For GaAlN2 (P3m1), we seek the biaxial strain in the (0001) plane at which the electronic permittivity equals 5.058 within 0.008, using PBEsol calculations in VASP. For reference, the available settings are -2, -1, 0, +1 and +2 %, and no others.

At 0 %, the first calculation yields 5.129. Since the result is too high and the direction is not yet known, the next run is at +1 %. It yields 5.175. A straight line through the last two runs reaches the target at about −1.5 %. The nearest available setting is −2 %, which gives 5.061. The value is now close enough to 5.058, and the search ends after three runs.